### Setting the minimum direct gap of GaBN2 (P-62m) through the pressure

Runs with rev-vdW-DF2 in Quantum ESPRESSO 7.5 are to find the pressure at which the minimum direct gap of GaBN2 (P-62m) is 2.33 eV, within 0.01 eV. Choice of setting is restricted to 0, 0.5, 1 and 2 GPa.

Run 1, at 0 GPa, gives 2.44 eV.

Too high at the first run, which used the outermost setting. The next run therefore uses 0.5 GPa and gives 2.37 eV.

A straight line through the last two results points to about 0.79 GPa. 1 GPa is the nearest setting and gives 2.31 eV.

Between 0.5 GPa and 1 GPa the result crosses the target of 2.33 eV, but both miss the tolerance, and there is no setting between them. Best result: 2.31 eV, for 1 GPa. A straight line between the two reaches the target near 0.83 GPa.